The task: among 14 crystals of four elements, find one whose volume per atom is 30.379 Å³, within 0.500 Å³. We run SevenNet-0+D3(BJ) in SevenNet 0.13.0 for one crystal at a time. Here is the mean atomic mass of each candidate. These values are already known.

```json
[
  {"candidate": "Ca2SnPbO6", "structure": "C2/m", "mean atomic mass (u)": 50.21},
  {"candidate": "YNbSi2O8", "structure": "I-4", "mean atomic mass (u)": 30.50},
  {"candidate": "ZrHfGe2O8", "structure": "C222", "mean atomic mass (u)": 45.25},
  {"candidate": "AlGaSbP", "structure": "I2_12_12_1", "mean atomic mass (u)": 62.36},
  {"candidate": "LiZr2BiO6", "structure": "P4/mmm", "mean atomic mass (u)": 49.44},
  {"candidate": "Ba2ZrTiO6", "structure": "P4mm", "mean atomic mass (u)": 50.97},
  {"candidate": "NbAlPb2O6", "structure": "Pmm2", "mean atomic mass (u)": 63.03},
  {"candidate": "Ba2TaBiO6", "structure": "C2/m", "mean atomic mass (u)": 76.06},
  {"candidate": "Ba3ZrSn2O9", "structure": "P-3m1", "mean atomic mass (u)": 58.98},
  {"candidate": "SrTi2PbO6", "structure": "P4/mmm", "mean atomic mass (u)": 48.65},
  {"candidate": "Zn2HgSeS2", "structure": "Imm2", "mean atomic mass (u)": 79.07},
  {"candidate": "ScNbPb2O6", "structure": "P4/mmm", "mean atomic mass (u)": 64.83},
  {"candidate": "Bi5AsTe3Se3", "structure": "P3m1", "mean atomic mass (u)": 144.96},
  {"candidate": "Sr2ZrPbO6", "structure": "Pmm2", "mean atomic mass (u)": 56.97}
]
```

Among crystals of four elements, a higher mean atomic mass mostly goes with a larger volume per atom, according to earlier results. That helps us pick the next candidate.

First candidate: AlGaSbP. Its volume per atom is 23.983 Å³. Too low. The next candidate should have a higher mean atomic mass. We choose Zn2HgSeS2, whose mean atomic mass is 79.07 u, and get 22.460 Å³. The result for Zn2HgSeS2 moved away from the target. That goes against the rule of thumb. So the mean atomic mass is not all that counts. The search goes on. We are below the target. So we look for a higher mean atomic mass. Bi5AsTe3Se3, at 144.96 u, gives 30.098 Å³. The search is over after three runs: this crystal is the one we were looking for.